Finding the biaxial strain in the (001) plane that gives InP (zinc blende) a wanted strain normal to the plane

This entry determines, by GFN1-xTB calculations in tblite 0.8.0, the biaxial strain in the (001) plane at which InP (zinc blende) attains a strain normal to the plane of 2.6 % within 0.2 %. The available settings are limited to -2, -1, +1 and +2 %. No other settings can be run.

A first calculation at +2 % yields -2.5 %. The value so far is too low. Since a crystal that is stretched in a plane usually gets thinner across it, I move to -1 %, which gives 1.2 %.

From the last two runs, a straight line points to about -2.1 %. At -2 %, the nearest available setting, the result is 2.5 %. This is within the tolerance, so I stop here.